Which of 12 crystals of three elements has a longitudinal speed of sound of 4.6 km/s, within 0.1 km/s? We calculate the longitudinal speed of sound one candidate at a time with rev-vdW-DF2 in VASP. Earlier calculations give the volume per atom of each candidate:

| candidate | volume per atom (Å³) |
|---|---|
| FeRu2Sn (Heusler) | 14.79 |
| Pb2TeSe (P4/mmm) | 32.12 |
| AgAuS2 (C2/m) | 20.30 |
| ScPtSb (half-Heusler) | 21.42 |
| Ge2SeS (R-3m) | 21.08 |
| ScPdSb (half-Heusler) | 21.23 |
| Pb4TeSe3 (Pm-3m) | 30.79 |
| Sb2TeSe2 (C2/m) | 29.01 |
| ScNiSb (half-Heusler) | 18.73 |
| HfPtSi (half-Heusler) | 18.67 |
| B3AsN2 (Cm) | 10.55 |
| CoRu2Sn (Heusler) | 14.50 |

Among crystals of three elements, a larger volume per atom has mostly gone with a lower longitudinal speed of sound in earlier results, and this guides the search.

We start with ScPdSb, whose longitudinal speed of sound comes out as 4.8 km/s. The result exceeds the target. Next is ScPtSb, with a larger volume per atom of 21.42 Å³, which yields 4.5 km/s. This is the crystal sought, found after two runs.